The question here is at which share of F replaced by Cl the density of NaF (rock salt) reaches 2.70 g/cm³, within 0.03 g/cm³. Calculations with PBE in GPAW 26.7.0 are used to answer it. Within this work, runs are possible at 0, 25, 50, 75 and 100 % and at no other settings.

With 25 % as the first setting, the result is 2.38 g/cm³. Since the value is too low and one run alone cannot show the direction, a second run follows at 50 %, giving 2.23 g/cm³. Moving away from the target means the other side must be tried, so a run is made at 0 %, which yields 2.69 g/cm³. This is within the tolerance, so the search ends here.